Finding the pressure that gives Sc2InN3 (Immm) a chosen lattice parameter a

The goal is to find the pressure that gives Sc2InN3 (Immm) a lattice parameter a of 3.2209 Å, within 0.0020 Å. Calculations with PBE in VASP 6.6.1 are used for this. Runs are possible only at the following settings: 0, 2, 4 and 6 GPa.

The first calculation is at 0 GPa. The result is 3.2534 Å. So far the result is too high. Since pressure usually shortens the lattice parameters, the next setting should be 2 GPa. The run with 2 GPa gives 3.2422 Å. I drew a straight line through the last two results. It meets the target at about 5.8 GPa. The nearest setting is 6 GPa, which gives 3.2214 Å. This value is close enough to 3.2209 Å. No further runs are needed.